The question here is the pressure at which the band gap of RbIn2AgBr8 (P-1) comes to 0.83 eV, within 0.01 eV. It is answered by calculations with PBEsol in VASP. Calculations can be done at 0, 1, 2 and 4 GPa and at no other setting.

The first run, at 0 GPa, gives 0.75 eV. A value that is too low at the outermost setting leaves a single direction open. The search therefore continues with 2 GPa and obtains 0.83 eV. This agrees with 0.83 eV to within the tolerance, and the search is complete.